At which strain along [0001] under uniaxial stress does the density of Fe7Ni (P-6m2) come to 9.06 g/cm³, within 0.01 g/cm³? We answer this with PET-OMat-S calculations in UPET. We can run the calculation at -3, -2, -1 and 0 %, and at no other setting.

At 0 %, the first run yields 8.99 g/cm³.
The value so far is too low. We know that stretching a crystal usually lowers its density. The next setting is therefore -2 %. It gives 9.12 g/cm³.
The linear estimate from the last two runs is about -1.1 %. We run the nearest setting, -1 %. The result is 9.06 g/cm³.
This is within the tolerance. The search ends.

The next table gives each run from this solution in sequence.

```
strain (%)	density (g/cm³)
0	8.99
-2	9.12
-1	9.06
```